**Share of Pb replaced by Cd as a means of setting the entropy at 298 K of PbF2 (fluorite)**

For PbF2 (fluorite), the question is which share of Pb replaced by Cd brings the entropy at 298 K to 36.6 J/(K·mol of atoms), within 0.5 J/(K·mol of atoms). This is answered by calculations with PBEsol in VASP. Runs are limited to 0, 25, 75 and 100 %, and no intermediate settings are available.

The initial calculation at 75 % yields 30.2 J/(K·mol of atoms). As the result is too low and the direction of change is not yet known, a second calculation follows at 100 %. It yields 27.6 J/(K·mol of atoms). A straight line through the last two runs reaches the target at about 13 %. The nearest available setting is 25 %, which gives 34.6 J/(K·mol of atoms). Drawing a straight line through the two most recent points gives about 4 % for the target. The closest setting we can use is 0 %, and it yields 36.8 J/(K·mol of atoms). This agrees with the target of 36.6 J/(K·mol of atoms) within the tolerance, and the search ends after four runs.